Target: a volume per atom of 11.137 Å³ (tolerance 0.009 Å³) for Sc2AlInN4 (C2/m), adjusted through the strain along [100] under uniaxial stress. Method: PBE, Quantum ESPRESSO. Within this data set, the setting takes the values 0, +0.8, +1.6 and +2.4 % only.

Starting at +0.8 %, the calculation gives 11.197 Å³.
It is known that stretching a crystal usually gives it more volume. As the value so far is too high, the next run used 0 % and yielded 11.140 Å³.
This is within the tolerance, and the search ends after two runs.